**Target lattice parameter a of KNa3Ga6 (I4mm) and the corresponding pressure**

The aim is to establish, by PET-OMat-S calculations in UPET 0.3.1, the pressure at which the lattice parameter a of KNa3Ga6 (I4mm) equals 5.913 Å to within 0.010 Å. For this study, calculations are possible at 0, 1.5, 3 and 4.5 GPa and at no other setting.

Starting at 0 GPa, the value obtained is 6.057 Å.

The value so far is too high. Since pressure usually shortens the lattice parameters, the next setting is 1.5 GPa, on the side this indicates. It gives 5.974 Å.

On a linear estimate the target lies at roughly 2.6 GPa, so the next run was at 3 GPa. It gives 5.906 Å.

This is within tolerance of the target, so the search ends after three runs.